Task: among 12 crystals with the half-Heusler structure, find one whose density is 11.865 g/cm³, within 0.200 g/cm³. Candidates are computed one after another. We use LAK in VASP 6.6.1. We already know the mean atomic mass of every candidate. The table lists these values.

```
candidate  mean atomic mass (u)
ScNiSb                    75.14
ZrAlAu                   105.06
AlCoCu                    49.82
MgNiSb                    68.25
TiCuMo                    69.12
TiAlAu                    90.61
HfPtSi                   133.89
MgCuSb                    69.87
AlCoPt                    93.67
HfAlAu                   134.15
LiMgN                     15.08
HfNiSn                   118.63
```

The choice rests on earlier results for crystals with the half-Heusler structure. There, a higher mean atomic mass mostly comes with a higher density.

The first calculation is for AlCoPt. It yields 9.320 g/cm³. Too low. The next candidate needs a higher mean atomic mass. We take HfPtSi, at 133.89 u. The result is 11.762 g/cm³. The result meets 11.865 g/cm³. So this crystal is the answer.